The question is which biaxial strain in the (001) plane brings the band gap of ZrHfO4 (P-4m2) to 4.02 eV, within 0.05 eV. It is answered by PW91 calculations carried out with PySCF 2.15.1. The geometries were taken from earlier relaxations with PBEsol. Runs are available at 0, +1.5, +3 and +4.5 % and at no intermediate or further settings.

At +4.5 %, the first calculation gives 3.42 eV.
With the first run at the edge of the range giving too low a value, the search could only move in one direction. +3 % was therefore used next and gave 3.72 eV.
A linear estimate based on the last two runs gives +1.5 %. This is rounded to the nearest available setting, +1.5 %, which gives 4.03 eV.
The result is within the tolerance, which ends the search. In total, three runs were needed.